### Screening crystals that contain oxygen for a chosen effective electron mass

An effective electron mass of 0.213 mₑ, within 0.040 mₑ, is sought among 10 crystals that contain oxygen, calculating the candidates one by one with MS2 in GPAW 26.7.0. Before these calculations, the structures were relaxed with PBE.

The table below lists the band gap of every candidate, taken from earlier calculations.

```
candidate   structure  band gap (eV)
Ba2TiSnO6        Amm2          2.305
Ga2Ge2O7        Fd-3m          0.845
HfTi2SnO8        Imm2          2.217
SiO2           P6_422          5.950
InCu7O4          C2/m          0.477
LiAlSiGeO6         C2          4.440
MgCdSn2O6          R3          1.833
ZrHfSiGeO8      I-4m2          4.993
NaLiTaNbO6         R3          3.477
SiGeO4            I-4          5.042
```

For crystals that contain oxygen, earlier results show that a larger band gap mostly goes with a larger effective electron mass, and this guides the choice.

1. Starting with SiGeO4, the result is 0.547 mₑ.
2. Since the result lies above the target, the next candidate should have a smaller band gap. The choice is NaLiTaNbO6 (3.477 eV), giving 1.274 mₑ.
3. For NaLiTaNbO6, the result departs from the target despite the rule of thumb. The band gap is evidently not the only factor, and the search proceeds. Since the result is too high, Ga2Ge2O7 is taken next, with its smaller band gap of 0.845 eV. It gives 0.155 mₑ.
4. This result is too low, so a crystal with a larger band gap is taken next: MgCdSn2O6, with a band gap of 1.833 eV. It gives 0.223 mₑ.

With this value inside the tolerance, the search is complete after four runs.